## Setting the biaxial strain in the (100) plane so that GaAl3N4 (I-42m) has the required density

Task: determine the biaxial strain in the (100) plane for which the density of GaAl3N4 (I-42m) equals 3.99 g/cm³ to within 0.01 g/cm³, using PBE calculations in VASP. Restrict the search to -4.5, -3, -1.5 and 0 %, since these are the only settings at which runs can be carried out.

A first calculation at 0 % yields 3.93 g/cm³.

At present the value is too low. It is known that stretching a crystal usually lowers its density, so the search moves to -1.5 %. This gives 3.99 g/cm³.

The result agrees with the target of 3.99 g/cm³ within the tolerance, so no further runs are needed.